**Searching crystals of space group P-3m1 for a target basal-plane lattice thermal conductivity at 300 K**

Which of these 12 crystals of space group P-3m1 comes to a basal-plane lattice thermal conductivity at 300 K of 6.8 W/(m K), within 1.0 W/(m K)? Each is calculated in turn with PBEsol using VASP.

Below, the mean atomic mass is listed for each candidate. These values are already known.

| candidate | mean atomic mass (u) |
|---|---|
| KIrS2 | 73.9 |
| Sc2Ga3InN6 | 41.5 |
| SnPb2Te2S | 136.7 |
| Sc2GaN3 | 33.6 |
| MgBe2N2 | 14.1 |
| Li2SnN2 | 32.1 |
| Ca2MgS3 | 33.4 |
| SrMg2As2 | 57.2 |
| Li2ZrN2 | 26.6 |
| Pb3SeS2 | 127.4 |
| Cs2PdC2 | 79.3 |
| NaLi2LaBi2 | 99.0 |

Within crystals of space group P-3m1, earlier results link a higher mean atomic mass to a lower basal-plane lattice thermal conductivity at 300 K in most cases. This points the search to the next candidate. First comes Li2SnN2, whose basal-plane lattice thermal conductivity at 300 K is 14.1 W/(m K). This is too high, so a crystal with a higher mean atomic mass is next: SrMg2As2, with 57.2 u. It gives 7.3 W/(m K). This crystal is therefore the one sought, and the search ends after two runs.